# Dependence of the minimum direct gap of K2TaNbO6 (R3m) on biaxial strain in the (0001) plane

At which biaxial strain in the (0001) plane does the minimum direct gap of K2TaNbO6 (R3m) come to 3.1 eV, within 0.1 eV? The question is addressed by calculations with r2SCAN, carried out in GPAW 26.7.0. Structural relaxation preceded the calculations and was carried out with PBE. Calculations are available only at 0, +1.5, +3 and +4.5 %, so the question can be answered only for these settings.

A first calculation is made at 0 % and gives 2.7 eV. Because the opening run at the extreme end of the range already produced a value below the target, the search could move in one direction only. At +1.5 % the result was 2.8 eV.

Although the last step went the right way, it fell short, so the next run is made further on at +4.5 %. It yields 3.1 eV. This lies within the tolerance, and the search ends.